The aim is to find the biaxial strain in the (001) plane at which the mean nearest-neighbour distance of Si3Ge3N8 (Cc) reaches 1.754 Å, within 0.001 Å. This is determined by calculations with PET-OMAD-S in UPET. No settings other than -1.2, 0, +1.2 and +2.4 % are accessible in the calculations.

Starting at 0 % gave 1.762 Å.

Because stretching a crystal usually moves its atoms apart, a result that is too high indicates on which side the next setting lies. −1.2 % was therefore run, giving 1.754 Å. This lies within the tolerance, and the search was completed.